This section finds the pressure giving KLaHf2O6 (Amm2) a band gap of 6.14 eV, within 0.01 eV, using PBE0@PBE calculations in GPAW. Crystal structures were relaxed with PBEsol before these calculations. Runs exist for 0, 2, 4 and 8 GPa only. Other settings are not covered.

The first run, at 0 GPa, gives 6.19 eV. The search started at an end of the setting range. That run gave a value above the target, so the remaining candidates all lie on one side of it. 4 GPa is next and gives 6.10 eV.

From the last two points, a straight line predicts the target at about 2.2 GPa. Running at 2 GPa, the nearest available value, gives 6.14 eV. That lies within the tolerance, so no further runs are made.